### A crystal with a chosen density among crystals of two elements

Among 16 crystals of two elements, we search for a density of 3.544 g/cm³, with a tolerance of 0.400 g/cm³. The density is calculated for one candidate after another, with PBEsol+D4 in GPAW.

We already know the mean atomic mass for all candidates. The table shows these values.

| candidate | mean atomic mass (u) |
|---|---|
| CaCl2 (rutile) | 36.99 |
| CuPd (Cmmm) | 84.98 |
| TiSe2 (CdI2 type) | 68.60 |
| Fe3Ge (Fm-3m) | 60.04 |
| SiO2 (P6_422) | 20.03 |
| BN (wurtzite) | 12.41 |
| FeSi2 (P4/mmm) | 37.34 |
| TiAl3 (Pmm2) | 32.20 |
| HfC (rock salt) | 95.25 |
| NbRh (P4/mmm) | 97.91 |
| CoSi2 (fluorite) | 38.37 |
| NiPt (P4/mmm) | 126.89 |
| InTe (rock salt) | 121.21 |
| AlCo3 (Cu3Au type) | 50.95 |
| Al2Pt (antifluorite) | 83.01 |
| AlRu (CsCl type) | 64.03 |

Among crystals of two elements, a higher mean atomic mass mostly goes with a higher density. This is known from earlier results. It guided my choice.

1. First we calculate FeSi2. It gives 5.103 g/cm³.
2. Since the result is too high, we look for a lower mean atomic mass. SiO2 has 20.03 u. Its result is 2.379 g/cm³.
3. The last two results give a linear estimate of about 27.43 u for the mean atomic mass. Among those left, TiAl3 is nearest, at 32.20 u. It gives 3.428 g/cm³.

The value is close enough to 3.544 g/cm³. This crystal is the answer.